We search for the thickness of a film with (100) faces that brings the work function of Cu2As (P4/nmm) to 5.044 eV within 0.007 eV, using r2SCAN in VASP 6.6.1. The setup permits calculations at 3.8, 5.6, 7.5 and 9.4 Å and at no other settings.

We start at 7.5 Å and obtain 4.939 eV. With the value too low and only one run done, we test 9.4 Å to find the direction. It returns 4.903 eV. That moves away from the target, so we switch to 3.8 Å on the other side and get 5.045 eV. That result meets the tolerance, and the search ends after three runs.